At what share of Ni replaced by Pt does the volume per atom of Ni (fcc) come to 12.9 Å³, to within 0.2 Å³? I looked for it with MEAM, run in LAMMPS 22 Jul 2025. I can only run it at 0, 25, 50, 75 and 100 %.

The first run, at 75 %, gives 14.1 Å³. The value is above the target. With a single run the direction is unclear, so I tried 100 %. That gives 15.0 Å³. A straight line through the last two runs reaches the target at about 42 %. The nearest available setting is 50 %, which gives 13.0 Å³. That is within the tolerance, so the search stops here.